Sought is the one among 11 crystals of space group Cmmm whose volume per atom equals 19.312 Å³ within 0.800 Å³. Each candidate is calculated in turn with PBEsol using GPAW. Below, each candidate appears with its known mean atomic mass.

| candidate | mean atomic mass (u) |
|---|---|
| Sr4BiSb | 113.5 |
| W2TeO9 | 53.3 |
| Hf3TiO8 | 59.3 |
| Cr4CN3 | 32.8 |
| LuYOs4Si4 | 113.7 |
| In2Cu | 97.7 |
| Al4NiAgIr2 | 82.4 |
| TiAl6W | 49.2 |
| TiAuPd | 117.1 |
| Pb4TeSe3 | 149.2 |
| Al3Ag5 | 77.5 |

For crystals of space group Cmmm, earlier results point to a trend: a higher mean atomic mass mostly comes with a larger volume per atom. The choice of candidates follows it.

The search begins with Cr4CN3, which gives 8.323 Å³. With the value below the target, Al4NiAgIr2 is tried next for its higher mean atomic mass of 82.4 u. The result is 13.604 Å³. The last two results, joined by a straight line, point to a mean atomic mass of about 136.0 u. Taking Pb4TeSe3 (149.2 u), the closest remaining, gives 29.505 Å³. Linear estimate from the last two results: a mean atomic mass of about 106.4 u. Nearest among those left is Sr4BiSb with 113.5 u. Its result is 37.072 Å³. For Sr4BiSb, the value moved the wrong way despite the mean atomic mass, which shows that the mean atomic mass does not decide everything. The search continues from here. The next candidate, In2Cu, has a lower mean atomic mass (97.7 u), as the last result was too high. It gives 19.750 Å³. That is close enough to 19.312 Å³, so the search stops after five runs.